The aim is to find which of 9 crystals that contain mercury has a longitudinal speed of sound of 3.49 km/s to within 0.06 km/s. Candidates are taken one at a time and calculated with MACE-MPA-0 in MACE 0.3.16. The table below gives the volume per atom for each candidate, taken from earlier calculations.

| candidate | structure | volume per atom (Å³) |
|---|---|---|
| ZnHg3S4 | P6_3mc | 25.1 |
| ScZrAg5Hg | Amm2 | 19.3 |
| MgHgTeSe | P3m1 | 32.7 |
| V2HgS4 | spinel | 20.2 |
| NiCu2Hg | P4/mmm | 13.9 |
| ScZrAg3Hg3 | Pm | 20.4 |
| Cu2HgSnSe3S | Cm | 24.6 |
| CdHgTeS | P-4m2 | 31.6 |
| Mg5HgO6 | P4/mmm | 10.9 |

In crystals that contain mercury, as earlier results show, the longitudinal speed of sound mostly decreases as the volume per atom becomes larger. This served as our guide in the search.

We start with MgHgTeSe, which gives 3.23 km/s.

Too low, so we move to a smaller volume per atom. The candidate CdHgTeS has 31.6 Å³ and gives 2.98 km/s.

CdHgTeS did not behave as the rule of thumb predicts, so the volume per atom is not all that counts. The search continues from here. To bring the value up, we take ZnHg3S4, which has a smaller volume per atom (25.1 Å³). This gives 3.37 km/s.

A linear estimate from the last two results gives a volume per atom of about 23.1 Å³. The closest remaining candidate is Cu2HgSnSe3S, at 24.6 Å³. It gives 3.53 km/s.

This is within the tolerance of the target value, so this crystal is the one we wanted and no further candidates need to be checked.